**Searching crystals that contain oxygen for a chosen lattice thermal conductivity at 300 K**

Calculations with PBEsol in GPAW 26.7.0 search 11 crystals that contain oxygen for a lattice thermal conductivity at 300 K of 32.12 W/(m K), within 1.00 W/(m K), one candidate at a time.

The following table reports the Debye temperature of each candidate as known from earlier calculations.

| candidate | structure | elastic Debye temperature (K) |
|---|---|---|
| BPO4 | I-4 | 687.06 |
| Ba2ZnWO6 | Fm-3m | 401.33 |
| CaO | rock salt | 666.70 |
| SnO2 | rutile | 521.94 |
| AlBO3 | R-3c | 1040.29 |
| ZrO2 | P4_2/nmc | 527.28 |
| KTaO3 | cubic perovskite | 605.60 |
| CeO2 | fluorite | 472.87 |
| SrO | rock salt | 439.47 |
| LuBO3 | R-3c | 460.36 |
| Si2As2O | Cmc2_1 | 342.09 |

Earlier results for crystals that contain oxygen show that those with a higher Debye temperature mostly have a higher lattice thermal conductivity at 300 K, and this guides the choice of the next candidate.

A calculation for SrO, the first candidate, yields 12.80 W/(m K).

That is too low, so the next candidate has a higher Debye temperature: BPO4, at 687.06 K. It gives 49.12 W/(m K).

From the last two results, a linear estimate places the target at a Debye temperature of about 571.17 K. We choose KTaO3, whose Debye temperature of 605.60 K is nearest, and obtain 13.74 W/(m K).

A linear estimate calls for a Debye temperature of about 647.92 K. The nearest candidate still untried is CaO, at 666.70 K, and its result is 26.66 W/(m K).

No untried candidate has a Debye temperature between 666.70 K and 687.06 K, the range in which the results so far and the guiding rule place the wanted crystal. The search therefore ends here, after four runs. It comes closest to the target of 32.12 W/(m K) with CaO, at 26.66 W/(m K).